For Ba2LaCu3O7 (Pmmm), the question was which biaxial strain in the (001) plane would bring the mean nearest-neighbour distance to 2.1148 Å, within 0.0030 Å. Runs with PET-MAD-S 1.6 in UPET were made to settle it. The available settings were -2, -1, 0, +1 and +2 %, and no calculations were made between or beyond them.

The first run, at 0 %, gave 2.1002 Å. Given a value that was too low, and given that stretching a crystal usually moves its atoms apart, the search moved to +1 %. The calculation returned 2.1143 Å. With the result inside the tolerance around the target of 2.1148 Å, the search finished after two runs.